We now use VASP and r2SCAN to find out at what strain along [001] under uniaxial stress the uniaxial stress of Na2SrGeS4 (I-42m) comes to -1.72 GPa, allowing a tolerance of 0.10 GPa. We are limited to a fixed set of settings here, namely -3, -1.5, +1.5 and +3 %, so no other values can be chosen.

At +1.5 %, the first run comes out at 0.71 GPa. So far the value is too high. Since more stretching needs more tensile stress, the next setting to try is -3 %, which gives -1.71 GPa. This is within the tolerance, so the search ends here.